A search among point defects in crystals that contain antimony for a target change in volume per atom

The aim is to identify which of 11 point defects in crystals that contain antimony has a change in volume per atom of 1.50 %, to within 0.10 %. The change in volume per atom is calculated with revTPSS in VASP, one candidate at a time.

The following table lists the distance to the site's neighbours of the candidates, taken from earlier calculations.

\begin{tabular}{lrrr}
\hline
candidate & crystal structure & defect & mean distance to neighbours (Å) \\
\hline
CsHgSb & P6\_3/mmc & Ge-doped, cell of 24 atoms & 2.6295 \\
Ga3In3Sb4P2 & C222 & Pb-doped, cell of 24 atoms & 2.8947 \\
Al5InSb6 & C222 & Hg-doped, cell of 24 atoms & 2.7892 \\
GaInSbAs & P3m1 & Pb-doped, cell of 32 atoms & 2.8521 \\
GaInSb2 & R3m & 14.3\% Zn, −1.5\% biaxial strain in the (0001) plane & 2.5999 \\
InAlSb2 & P3m1 & Ge-doped, −1\% biaxial strain in the (0001) plane, cell of 36 atoms & 2.7378 \\
GeSnSb2 & R3m & 25\% Se & 2.7603 \\
Ag3Sb & Pmm2 & 16.7\% Mg & 2.9989 \\
CdSb2O6 & P-31m & Mo-doped, cell of 27 atoms & 1.9804 \\
AlGa3InSb5 & R3m & Sn-doped, cell of 30 atoms & 2.7033 \\
RhSbS & P2\_13 & 12.5\% Cl & 2.5676 \\
\hline
\end{tabular}

The choice of candidates draws on earlier results for point defects in crystals that contain antimony, which indicate that a larger distance to the site's neighbours mostly goes together with a larger change in volume per atom.

Starting with Ge-doped InAlSb2, the calculated change in volume per atom is 0.10 %. Since the result falls short of the target, the next candidate is chosen with a larger distance to the site's neighbours. This is Ag3Sb with 16.7% Mg, with a distance to the site's neighbours of 2.9989 Å, and its calculation yields 2.13 %. A straight line through the last two results places the target at a distance to the site's neighbours of about 2.9179 Å. Of the remaining candidates, Pb-doped Ga3In3Sb4P2 comes nearest, with 2.8947 Å, and it gives 1.51 %. As this value is within the tolerance of the target, the search is concluded, and this crystal is the one sought.